### Identifying a crystal with a specified electron affinity among sheets that contain tellurium

Calculations with PBEsol in GPAW 26.7.0 were used to find which of 10 sheets that contain tellurium has an electron affinity of 3.9 eV, within 0.1 eV. We calculated one candidate at a time. The geometries come from an earlier relaxation with PBE. For each candidate, the band gap has been calculated previously. The values are collected below.

| candidate | band gap (eV) |
|---|---|
| Al7GaTe2Se2S4 | 1.42 |
| Zr2TeSe3 | 0.26 |
| Sc2Te3 | 0.60 |
| In6TeSe3S2 | 1.35 |
| Ge2SnSb6Te12 | 0.68 |
| Bi4Te3Se3 | 0.78 |
| BiAsTeSe2 | 0.62 |
| BiSbTeSe2 | 0.77 |
| BiSb3Te4Se2 | 0.61 |
| Bi2As2TeSe3S2 | 0.27 |

Among sheets that contain tellurium, a larger band gap mostly goes with a smaller electron affinity, according to earlier results. We use this to guide the search.

1. BiSb3Te4Se2 was calculated first and gave an electron affinity of 4.6 eV.
2. The last result exceeded the target. We therefore moved to a larger band gap and calculated In6TeSe3S2 (1.35 eV), obtaining 4.6 eV.
3. With the result above the target, we turned to Al7GaTe2Se2S4, whose band gap of 1.42 eV is larger. It yielded 4.0 eV.

It is therefore the crystal that was looked for. The search required three runs.